### Finding the biaxial strain in the (100) plane that gives Al2AsPO8 (P222) a chosen band gap

Here we search for one setting. What biaxial strain in the (100) plane brings the band gap of Al2AsPO8 (P222) to 3.533 eV? We accept any result within 0.006 eV. The runs use SIESTA 5.4.2 with optB88-vdW. Before these calculations, each structure was relaxed with PBE+D3(BJ). The answer must come from the settings we can actually run. Those are -2.4, -1.6, -0.8 and 0 %, and only those.

First try: 0 %. This gives 3.489 eV. We started at the extreme setting. The value was too low. So we can only move in one direction, and -1.6 % comes next. It gives 3.549 eV. Fit a straight line to the last two points. The target falls at roughly -1.17 %. So we run at -0.8 %, the nearest setting. We get 3.521 eV. So the available settings are not fine enough. The target of 3.533 eV falls between the results for -1.6 % and -0.8 %, two neighbours, and both miss. The closer result is for -0.8 %: 3.521 eV. A linear estimate places the target at about -1.14 %.